We want to find the strain along [110] under uniaxial stress at which Cu3AsS4 (P-43m) has a mean nearest-neighbour distance of 2.2552 Å, within 0.0002 Å. To find it, we use calculations with PBEsol, carried out in the unnamed plane-wave code. Calculations are available only at the following settings: -2, -1, 0, +1 and +2 %.

We start at 0 % and obtain 2.2544 Å.

The value so far is too low. Since stretching a crystal usually moves its atoms apart, the next setting should lie on the side this indicates, so we try +2 %. It gives 2.2557 Å.

A linear estimate from the last two runs puts the target at about +1.2 %. The nearest setting we can use is +1 %, and it gives 2.2551 Å.

The search therefore ends after three runs, since the result is within the tolerance.